I looked for the biaxial strain in the (100) plane that brings the mean nearest-neighbour distance of AlGaInAs3 (Imm2) to 2.5506 Å, within 0.0020 Å, using PBE in VASP 6.6.1. Only -1.5, 0, +1.5 and +3 % are available as settings for the runs, so intermediate values can't be checked directly.

I started at +1.5 % and got 2.5381 Å. As the value is too low and stretching a crystal usually moves its atoms apart, the search shifts to +3 %. That run gave 2.5514 Å. Good enough, as it's inside the tolerance, and the search ends there.